This memo records a search for the biaxial strain in the (001) plane at which AlGa2As3 (Imm2) has a maximum zone-centre phonon frequency without LO shift of 364.3 cm⁻¹, within 1.0 cm⁻¹, using LDA in CP2K. Calculations can be carried out for -2, -1, 0, +1 and +2 % only, and at no other setting.

A first calculation at -2 % returns 377.3 cm⁻¹. First run at an extreme setting: value too high. Remaining settings are all on one side. Next run: -1 %, result 370.9 cm⁻¹.

From a straight line through the two latest results, the target falls at roughly 0.0 %. The closest available setting is 0 %. It yields 364.4 cm⁻¹. This is within tolerance of the target, and the search ends.